Dependence of the lattice parameter a of GaB5P3N3 (Amm2) on the pressure

For GaB5P3N3 (Amm2), the pressure is varied until the calculated lattice parameter a equals 6.7121 Å within 0.0100 Å. All runs use PBE+D3(BJ) in CP2K 2026.2. Calculations are available only at the settings 0, 0.5, 1 and 1.5 GPa.

A first calculation at 0.5 GPa gives a value of 6.6004 Å. At this stage the value was too low. It is known that pressure usually shortens the lattice parameters. The search therefore turned to 0 GPa, and the result was 6.7053 Å. This meets the target of 6.7121 Å within the tolerance, and the search concludes after two runs.